### Screening of crystals that contain indium for band gap

The search seeks, among 15 crystals that contain indium, one with a band gap of 1.404 eV to within 0.100 eV, calculating each candidate in turn with PBE in SIESTA 5.4.2. Before these calculations, the structures were relaxed with PBEsol. The mean atomic mass of each candidate is already known:

```
candidate              mean atomic mass (u)
ScAl2InO6 (R3)                        30.97
GaInN2 (P3m1)                         53.14
Al2GaIn4P7 (R3m)                      57.13
Sc3InO6 (R-3)                         34.57
LaSc2InO6 (R32)                       43.96
AlIn4BAs6 (P3m1)                      78.88
GaInSbAs (I2_12_12_1)                 95.31
ZnIn2Se4 (Aem2)                       87.27
InCdSbS4 (I-4)                        68.18
AlGaInP3 (P3m1)                       50.74
Zn2In2CdO6 (R3m)                      51.71
Sc4AlGaIn4N10 (Pm)                    43.79
YSc2In2N5 (P1)                        47.85
AlInO3 (R3c)                          37.96
Y2ScInN4 (C2/m)                       49.20
```

For crystals that contain indium, earlier results indicate that the band gap mostly falls as the mean atomic mass rises: a higher mean atomic mass usually means a smaller band gap. This informs the selection.

The first candidate, ZnIn2Se4, gives a band gap of 1.055 eV.

Since the value is too low, AlIn4BAs6 follows, with its lower mean atomic mass of 78.88 u. The result is 0.000 eV.

Contrary to the rule of thumb, AlIn4BAs6 departs further from the target, showing that mean atomic mass does not decide alone. To raise the result, Al2GaIn4P7, with a lower mean atomic mass of 57.13 u, is calculated next: 0.987 eV.

From the last two results, a linear estimate gives a mean atomic mass of about 47.94 u. The closest candidate left is YSc2In2N5 (47.85 u), which gives 1.441 eV.

This crystal is therefore the one sought, and the search ends.